**Locating the pressure at which Co4Si3Ge (R3) attains a given density**

At what pressure does the density of Co4Si3Ge (R3) reach 7.142 g/cm³, within 0.008 g/cm³? We answer this with GFN1-xTB calculations in tblite. Runs are limited to 0, 1.5, 3 and 4.5 GPa, and no intermediate settings are available.

Starting at 0 GPa, we obtain 7.032 g/cm³. So far the value is too low. It is known that pressure raises the density. The search therefore moves to 1.5 GPa, which gives 7.086 g/cm³. A linear estimate from the last two results places the target near 3.1 GPa. We therefore run at 3 GPa, the closest available setting, and obtain 7.139 g/cm³. This lies within the tolerance, and the search is complete after three runs in total.

All runs mentioned in this section appear in the table that follows, arranged in the order of their execution.

```
pressure (GPa)  density (g/cm³)
0                         7.032
1.5                       7.086
3                         7.139
```